To find the strain along [100] under uniaxial stress at which Sc2AlGaO6 (Cm) has a volume per atom of 11.002 Å³ (within 0.004 Å³), calculations were run with MACE-MPA-0 using MACE 0.3.16. Calculations exist at -1.5, -1, -0.5 and 0 %. Settings in between were not run.

The first run, at 0 %, gives 11.057 Å³. The current value is too high, and stretching a crystal usually gives it more volume. The search therefore moves to -1 %, which gives 10.999 Å³. This meets the target of 11.002 Å³ within the tolerance. The search took two runs in total.